## Searching crystals that contain copper for a chosen maximum zone-centre phonon frequency without LO shift

Which of 15 crystals that contain copper has a maximum zone-centre phonon frequency without LO shift of 270.6 cm⁻¹, within 20.0 cm⁻¹? We calculate the maximum zone-centre phonon frequency without LO shift with PBEsol in VASP 6.6.1, one candidate at a time. The mean nearest-neighbour distance of each candidate is known from earlier calculations and is listed below.

```
candidate	structure	mean nearest-neighbour distance (Å)
CoCu	P-3m1	2.430
CuPtO2	R-3m	1.946
AlCoCuRu	F-43m	2.505
ScInCu2O4	P2/m	1.902
Cu3P	P6_3/mmc	2.304
NaCu3S2	C2/m	2.347
CuAg2Sn	I-4m2	2.858
ScAlCu2	Heusler	2.656
Sr2CuAsO6	Fm-3m	2.042
Ga2CuSbS2	I-4m2	2.372
In2CuAg	P-3m1	2.663
Cu3AuO2	R-3m	1.869
Cu2ZnSnSe4	I-42m	2.420
AlInCu2O4	C2/m	1.887
CoCu3	Cu3Au type	2.506
```

Among crystals that contain copper, earlier results suggest that the maximum zone-centre phonon frequency without LO shift is mostly lower when the mean nearest-neighbour distance is larger. The search makes use of this trend.

1. First, we calculate CuPtO2. The result is 612.7 cm⁻¹.
2. Since the result is above the target, we look for a larger mean nearest-neighbour distance. AlCoCuRu, at 2.505 Å, gives 337.8 cm⁻¹.
3. Drawing a straight line through the previous two points, the target should be near a mean nearest-neighbour distance of 2.642 Å. The nearest remaining candidate is ScAlCu2, at 2.656 Å, which gives 287.2 cm⁻¹.

This result meets the tolerance, so this crystal is the one we wanted.